Using PBEsol in Quantum ESPRESSO, we look for the biaxial strain in the (001) plane that brings the mean nearest-neighbour distance of Sr2TiNbO6 (P4/mmm) to 2.1182 Å, within 0.0007 Å. Runs are available at -1.5, -1, -0.5 and 0 % and at no other setting, so the answer must be one of these.

We start with 0 % and obtain 2.1222 Å.

The last value is too high, and stretching a crystal usually moves its atoms apart. So we step to -1 %, where the calculation returns 2.1127 Å.

If we draw a straight line through the last two results, it hits the target near -0.42 %. At -0.5 %, the nearest setting, we obtain 2.1181 Å.

We are now within the tolerance, so no further run is needed. The search takes three runs in total.